# Which biaxial strain in the (001) plane gives Nb2VRuO8 (Immm) the wanted strain normal to the plane

I looked for the biaxial strain in the (001) plane at which the strain normal to the plane of Nb2VRuO8 (Immm) comes to -1.0 %, within 0.1 %, using MACE-MPA-0 in MACE 0.3.16. Runs are possible only at -2, -1, +1 and +2 %.

The first setting is +1 %. The result is -0.6 %. The value so far is too high. Since a crystal that is stretched in a plane usually gets thinner across it, the next run was +2 %, which gave -1.2 %. Between the neighbouring settings +1 % and +2 %, the result crosses -1.0 %, but neither one is within the tolerance. So no available setting meets the target. The closest result is -1.2 %, from +2 %. Linear interpolation puts -1.0 % at about +1.7 %.